**Searching crystals that contain nitrogen for a target effective electron mass**

Which of 9 crystals that contain nitrogen has an effective electron mass of 0.599 mₑ, within 0.020 mₑ? To find out, I calculated the effective electron mass with vdW-DF-C09 in SIESTA 5.4.2 for one candidate after another.

Here are the candidates with their minimum direct gap, as found in earlier calculations:

```
candidate     structure  minimum direct gap (eV)
ScAlN2           P4/mmm                    0.642
Hf3Ge3N8             R3                    1.267
HfNF       half-Heusler                    4.115
ZnSiN2              R3m                    0.710
MgGeN2             R-3m                    2.515
AlB3PN3              Cm                    1.350
Ge5SnN8              Pm                    1.204
GaN            wurtzite                    1.786
Al2GaB3N6            Cm                    2.121
```

I chose candidates using a trend from earlier results for crystals that contain nitrogen. Within this group, a larger minimum direct gap is mostly accompanied by a larger effective electron mass. The first candidate was ZnSiN2. Its effective electron mass came out as 0.216 mₑ. To bring the value up, I turned to a crystal with a larger minimum direct gap. That was MgGeN2, at 2.515 eV, which gave 0.377 mₑ. Too low. I picked HfNF next, with a larger minimum direct gap of 4.115 eV, and obtained 1.082 mₑ. The search ended with no crystal found. From the rule I followed and the values collected so far, I expected the minimum direct gap of the wanted crystal to fall between 2.515 eV and 4.115 eV. No candidate left untried has a minimum direct gap in that interval. Of the crystals I did compute, MgGeN2 came closest, with 0.377 mₑ.